Calculations with LDA in Quantum ESPRESSO, carried out for one candidate at a time, are used to find which of 9 single layers has an electron affinity of 5.13 eV within 0.07 eV. Before these calculations, the structures had been relaxed using PBEsol. The table below lists the band gap of each candidate, taken from earlier calculations.

| candidate | band gap (eV) |
|---|---|
| Si3As2P | 1.37 |
| InTe | 1.57 |
| SnS | 1.23 |
| W2MoTe6 | 1.17 |
| ZrHfSe4 | 0.30 |
| GeSnSe2 | 0.96 |
| HfS3 | 0.92 |
| PbPS3 | 2.04 |
| MoS3 | 0.53 |

Earlier results for single layers show that those with a larger band gap mostly have a smaller electron affinity. This trend guides the choice of candidates.

The initial calculation, for SnS, yields 3.43 eV. This is too low, so a crystal with a smaller band gap is taken next: ZrHfSe4, whose band gap is 0.30 eV. It gives 5.38 eV. A linear estimate from the last two results puts the target near a band gap of 0.42 eV. The nearest remaining candidate is MoS3, at 0.53 eV, which yields 5.73 eV. With MoS3, the result moves away from the target, which shows that the band gap is not all that counts. The search is continued. A result above the target calls for a crystal with a larger band gap. The next candidate, HfS3 (0.92 eV), gives 5.14 eV. This crystal is therefore the one sought, and the search ends.